Which of 10 crystals of two elements has a Debye temperature of 424 K, within 20 K? The Debye temperature is calculated with r2SCAN in the unnamed plane-wave code, one candidate at a time.

Each candidate's mean nearest-neighbour distance is known from earlier calculations and appears in the following table.

| candidate | structure | mean nearest-neighbour distance (Å) |
|---|---|---|
| AlCu | R-3m | 2.587 |
| TiO2 | P4_2/mnm | 1.948 |
| CuIr2 | I4/mcm | 2.392 |
| NbO2 | I4_1/amd | 2.007 |
| GeO2 | P3_221 | 1.742 |
| CuCl | zinc blende | 2.320 |
| NbC | rock salt | 2.241 |
| YRh | CsCl type | 2.958 |
| Ca2Sb | I4/mmm | 3.203 |
| SnC | zinc blende | 2.186 |

The choice rests on earlier results for crystals of two elements, in which a larger mean nearest-neighbour distance mostly comes with a lower Debye temperature. The first candidate is NbC, and its Debye temperature comes out as 769 K. Too high, so the search moves to a larger mean nearest-neighbour distance. YRh, at 2.958 Å, gives 265 K. The last two results, joined by a straight line, suggest a mean nearest-neighbour distance of about 2.732 Å. Among the remaining crystals, AlCu at 2.587 Å is closest. It gives 417 K. It is therefore the crystal that was sought, and no further candidates need checking.